Identification of a crystal with a specified band gap among crystals that contain phosphorus

G0W0@r2SCAN calculations in VASP 6.6.1 are used to identify, among 13 crystals that contain phosphorus, a crystal whose band gap equals 1.372 eV within 0.070 eV. One candidate is calculated at a time. The geometries used here were obtained from an earlier relaxation with r2SCAN. The following table gives the mean atomic mass of each candidate, which is known in advance.

```
candidate     structure  mean atomic mass (u)
InP         zinc blende                  72.9
K2Mg2SbP           P4mm                  46.6
Ag6AsPS8             Pm                  63.1
GaIn2AsP2            Cm                  72.7
Ga5SbAsP3           R3m                  63.8
In3As2P           I-4m2                  87.5
Al4PN3            Pm-3m                  22.6
Sc2In2P3F3           C2                  46.9
ScPO4              Cmmm                  23.3
Al7As3P4            R3m                  38.4
GaIn4Sb2P3         Imm2                  86.5
B5SbAsP3            R3m                  34.4
AlGaIn2P4           R3m                  56.3
```

For crystals that contain phosphorus, it is known from earlier results that the band gap is mostly smaller where the mean atomic mass is higher. This relation is applied when candidates are chosen. A value of 1.236 eV is obtained for GaIn2AsP2, the first candidate. As the result is too low, Ga5SbAsP3 is calculated next, its mean atomic mass of 63.8 u being lower. It yields 0.817 eV. Against the rule of thumb, Ga5SbAsP3 gives a value further from the target. The mean atomic mass is therefore not the only relevant factor, and further candidates are examined. A lower mean atomic mass is sought next because the value is too low, and Sc2In2P3F3, with a mean atomic mass of 46.9 u, gives 1.359 eV. The target of 1.372 eV is thus met by this crystal, and no further candidates were examined.